At what pressure does the band gap of CuBr (zinc blende) reach 1.020 eV, within 0.004 eV? We answer this with PBE+D3 calculations in SIESTA. The settings open to us are limited to 0, 0.5, 1, 1.5 and 2 GPa.

Starting at 2 GPa, we obtain 1.058 eV. Starting from an extreme setting gave a value above the target. That leaves only the settings on one side, and 1 GPa comes next, at 1.018 eV.

That meets the tolerance, and the search finishes after two runs. Between the runs, an exact 1.020 eV corresponds to roughly 1.050 GPa.